**Search for a target minimum optical phonon frequency among crystals of space group Cm**

To identify which of 12 crystals of space group Cm has a minimum optical phonon frequency of 86.9 cm⁻¹ within 4.0 cm⁻¹, we compute the minimum optical phonon frequency of individual candidates sequentially with MACE-MPA-0 in MACE 0.3.16. Previously calculated values of the bulk modulus are available for all candidates and are reported in the table that follows.

| candidate | bulk modulus (GPa) |
|---|---|
| Hf2Ta3WC6 | 347 |
| Y2HfSiO7 | 106 |
| Al2InBAs4 | 67 |
| Sc2TiSnO7 | 124 |
| Na2MnSnTe4 | 26 |
| Lu3GaO6 | 62 |
| Al4In2Sb3As3 | 54 |
| Ge7Sn5 | 52 |
| CaZn5O6 | 112 |
| WMo2Si5Ge | 249 |
| CoNiPd2 | 177 |
| B3AsPN | 196 |

The choice of the next candidate is informed by earlier results for crystals of space group Cm, in which the minimum optical phonon frequency tends to be higher where the bulk modulus is higher.

For the first candidate, Ge7Sn5, the calculation yields 36.6 cm⁻¹. The value lies below the target. The next candidate, CoNiPd2, has a higher bulk modulus of 177 GPa and gives 101.0 cm⁻¹. Drawing a straight line through the last two points, the target corresponds to a bulk modulus near 150 GPa. Of those left, Sc2TiSnO7 is closest at 124 GPa, and its result is 86.5 cm⁻¹. This crystal is therefore the one sought, and the search ends after three runs.